Among 13 crystals of two elements, one with a cohesive energy of 6.803 eV/atom is sought, within 0.100 eV/atom. The cohesive energy comes from AFQMC runs in the unnamed code, one candidate after the other. Known values of the mean nearest-neighbour distance, from earlier calculations:

| candidate | structure | mean nearest-neighbour distance (Å) |
|---|---|---|
| SiGe | zinc blende | 2.3946 |
| BeTe | zinc blende | 2.4375 |
| Li2O | antifluorite | 1.9861 |
| GaAs | zinc blende | 2.4481 |
| MgSe | zinc blende | 2.5672 |
| MgSe | rock salt | 2.7245 |
| BeSe | zinc blende | 2.2230 |
| K2O | antifluorite | 2.7616 |
| BP | zinc blende | 1.9624 |
| BeS | zinc blende | 2.1038 |
| BeO | zinc blende | 1.6521 |
| SnC | zinc blende | 2.1773 |
| BN | zinc blende | 1.5622 |

Earlier results for crystals of two elements show that those with a larger mean nearest-neighbour distance mostly have a lower cohesive energy. This guides the choice of candidate.

GaAs comes first. Its cohesive energy is 3.391 eV/atom. Too low. Next comes BN, with a smaller mean nearest-neighbour distance of 1.5622 Å. Result: 6.780 eV/atom. The result lies within the tolerance, so this is the crystal being sought.